Picking, from crystals that contain sulfur, a crystal with a chosen refractive index at 589 nm with excitons

Among 8 crystals that contain sulfur, we search for one with a refractive index at 589 nm with excitons of 2.11 within 0.01, calculating each candidate separately with G0W0+BSE in VASP 6.6.1. The crystal structures used here had previously been relaxed with r2SCAN.

The table gives the known mean atomic mass of the candidates.

| candidate | structure | mean atomic mass (u) |
|---|---|---|
| LiAlS2 | I-42d | 25 |
| LiGaS2 | I-42d | 35 |
| Mg2SeS | P-4m2 | 40 |
| AlAgS2 | P6_3/mmc | 50 |
| SiS2 | I-42d | 31 |
| LiYS2 | I-42d | 40 |
| ZrSnS4 | I-4 | 56 |
| LiInS2 | I-42d | 46 |

Earlier results for crystals that contain sulfur show that those with a higher mean atomic mass mostly have a higher refractive index at 589 nm with excitons. This guides the choice of the next candidate.

1. We begin with LiGaS2 and obtain 2.27.
2. To bring the value down, LiAlS2 is calculated (mean atomic mass 25 u, lower): 2.11.

With this crystal the search ends after two runs.